# Target density for W4Te3Se5 (Cm): a search over strain along [001] under uniaxial stress

At which strain along [001] under uniaxial stress does the density of W4Te3Se5 (Cm) reach 9.357 g/cm³, within 0.005 g/cm³? I answer this with MACE-MPA-0+D3(BJ) calculations in MACE. Available settings: -0.75, 0, +0.75 and +1.5 %. Calculations at other settings are not possible.

Starting at 0 %, I get 9.390 g/cm³.

So far the result is too high. Because stretching a crystal usually lowers its density, the next run used +1.5 %. It gives 9.324 g/cm³.

A straight line through the last two runs reaches the target at about +0.75 %. The nearest available setting is +0.75 %, which gives 9.357 g/cm³.

It matches the target of 9.357 g/cm³ within the tolerance. Search complete.